## Share of Ta replaced by Cr as a handle on the formation energy of Ta5NbC6 (Pmmm)

Here's a search for the share of Ta replaced by Cr at which Ta5NbC6 (Pmmm) has a formation energy of -0.601 eV/atom (tolerance 0.030 eV/atom). All runs are PET-OMat-S, done in UPET. Only 0, 40, 60, 80 and 100 % are available as settings for the runs, so intermediate values can't be checked directly.

The first setting tried is 40 %, which gives -0.314 eV/atom. The value is above the target, but a single run doesn't show the direction. A second run at 80 % gives -0.026 eV/atom. From the last two runs, a linear estimate gives about 0 %. The next run is at 0 %, the closest setting available, and it gives -0.621 eV/atom. Good enough, as it's inside the tolerance, and the search ends there.